At which strain along [0001] under uniaxial stress does the isotopically pure lattice thermal conductivity at 300 K of LiAlO2 (R-3m) come to 31 W/(m K), within 1 W/(m K)? This question is addressed by PBEsol calculations performed with Quantum ESPRESSO. No settings other than -4.5, -3, -1.5 and 0 % were included in the calculations.

The search begins at 0 %, where the value is 24 W/(m K). The starting setting lay at the end of the available range and produced a value that was too low. Only settings on one side are thus admissible, and −1.5 %, tested next, gives 26 W/(m K). The last two runs, joined by a straight line, indicate a setting of about −5.2 %. The nearest available choice is −4.5 %, returning 31 W/(m K). This value meets the target within the tolerance, and no further calculations are required.